The pressure at which the density of InAgPBr (P2/m) equals 6.9 g/cm³, to within 0.1 g/cm³, is found by calculations in UPET 0.3.1 with PET-OMAD-S. The calculations are restricted to the settings 0, 1.5, 3 and 6 GPa.

Starting at 3 GPa gives 6.7 g/cm³.

With the value too low, the next setting is chosen on the side indicated by physics: pressure raises the density. This gives 6 GPa, with the result 6.9 g/cm³.

The deviation from the target 6.9 g/cm³ is within the tolerance. The search ends here.